**Finding a crystal with a given band gap among crystals that contain gallium**

The search covers 14 crystals that contain gallium. Sought: a band gap of 2.12 eV within 0.10 eV, calculated with revPBE in ABINIT 10.8.3, one candidate per run. The crystal structures were relaxed beforehand with PBEsol.

Listed below, the mean atomic mass of every candidate, known beforehand.

```
candidate     structure  mean atomic mass (u)
Ga2SbAs           P-4m2                    84
ScGa2InO6            R3                    40
Ga3In3Sb2As4       P3m1                    91
Ga4Sb3As          P-43m                    90
Ga2CdO4          spinel                    45
Al2GaInN4          P3m1                    37
Y2Al3Ga3N8           Pm                    36
GaAlN2             P3m1                    31
Sc3GaInN5          I4mm                    39
GaN            wurtzite                    42
GaInN2               Cm                    53
Ga3In3Sb2P4        P3m1                    77
Al2GaN3            P3m1                    28
AlGaAuP3           P3m1                    64
```

The choice of candidate relies on earlier results for crystals that contain gallium, in which a higher mean atomic mass mostly came with a smaller band gap.

Starting with Ga2CdO4, the band gap comes out as 1.96 eV. A lower mean atomic mass should raise the result. Candidate GaN (42 u) gives 2.07 eV. That matches the target within tolerance. The search ends with this crystal.